The search covers 9 crystals of three elements and stops at one whose effective hole mass is 1.16 mₑ, within 0.05 mₑ. Calculations use PBE in CP2K, one candidate per run. These calculations start from structures relaxed with another method, PBEsol.

Earlier calculations give the minimum direct gap of each candidate, listed below.

| candidate | structure | minimum direct gap (eV) |
|---|---|---|
| Ga3InP4 | R3m | 1.05 |
| CdPbTe2 | Cm | 1.10 |
| MgZn3O4 | Amm2 | 1.30 |
| ScAlO3 | R32 | 4.54 |
| ZnSiN2 | Pna2_1 | 3.85 |
| Cd5TeSe4 | I-4m2 | 0.47 |
| La2ZnO4 | I4/mmm | 2.91 |
| Pb2TeO5 | C2/c | 2.17 |
| TiSi2O6 | C2 | 4.34 |

Earlier results for crystals of three elements show that those with a larger minimum direct gap mostly have a larger effective hole mass. The search uses this to choose the next candidate. For Ga3InP4, the first candidate, the result is 0.23 mₑ. Since the value is below the target, a crystal with a larger minimum direct gap is chosen next. This is La2ZnO4, at 2.91 eV, and it gives 0.68 mₑ. The result lies below the target. Next is ZnSiN2, whose minimum direct gap of 3.85 eV is larger, and the calculation gives 1.18 mₑ. That is within the tolerance, which ends the search with this crystal.